The search looked for a band gap of 5.9 eV, within 0.2 eV, among 11 crystals that contain oxygen. Each candidate was calculated in turn in VASP at the revTPSS level. Below, each candidate is listed with its mean nearest-neighbour distance, taken from earlier calculations.

\begin{tabular}{lrr}
\hline
candidate & structure & mean nearest-neighbour distance (Å) \\
\hline
Ag3AsO4 & P-43n & 1.9686 \\
BaZr2PbO6 & Amm2 & 2.1902 \\
FeNi2O4 & spinel & 1.9251 \\
Ag6SbAsO8 & P23 & 2.0165 \\
Al2O3 & R3m & 1.8725 \\
Ti2GeO6 & C222 & 1.7787 \\
Mg3CdO4 & Pm-3m & 2.2091 \\
LaAl2BiO6 & I-42m & 2.0245 \\
WO3 & ReO3 type & 1.9137 \\
Mg3TeO2 & P-3m1 & 2.3449 \\
LiBO2 & P2\_1/c & 1.5004 \\
\hline
\end{tabular}

The search was guided by a trend seen earlier for crystals that contain oxygen: where the mean nearest-neighbour distance was larger, the band gap was mostly smaller.

The calculation for Ti2GeO6, the starting candidate, gave 3.9 eV.

Since the value fell short of the target, the next candidate was LiBO2, with a smaller mean nearest-neighbour distance of 1.5004 Å. Its result was 5.8 eV.

As this crystal met the target of 5.9 eV, it was taken as the result of the search.